### Finding the share of As replaced by P at which Al4Ga2Sb3As3 (Pm) reaches a chosen formation energy

We want to find the share of As replaced by P at which Al4Ga2Sb3As3 (Pm) has a formation energy of -0.270 eV/atom, within 0.001 eV/atom. The runs are done with PET-OMat-S, using UPET 0.3.1. The calculations are limited to a fixed set of settings, namely 0, 33.3, 66.7 and 100 %, and no values in between are available.

We begin at 0 % and obtain -0.251 eV/atom. With the first run at one end of the range and its value too high, there is only one direction left to search. 33.3 % comes next and yields -0.256 eV/atom. The step helped but fell short, so we push on to 66.7 %, which yields -0.262 eV/atom. The last step went the right way but not far enough, so we go on to 100 %. This gives -0.270 eV/atom. With this the target of -0.270 eV/atom is reached within the tolerance, and the search ends after four runs.

In order of execution, the runs discussed so far are summarised below.

<table>
<tr><th>share replaced (%)</th><th>formation energy (eV/atom)</th></tr>
<tr><td>0</td><td>-0.251</td></tr>
<tr><td>33.3</td><td>-0.256</td></tr>
<tr><td>66.7</td><td>-0.262</td></tr>
<tr><td>100</td><td>-0.270</td></tr>
</table>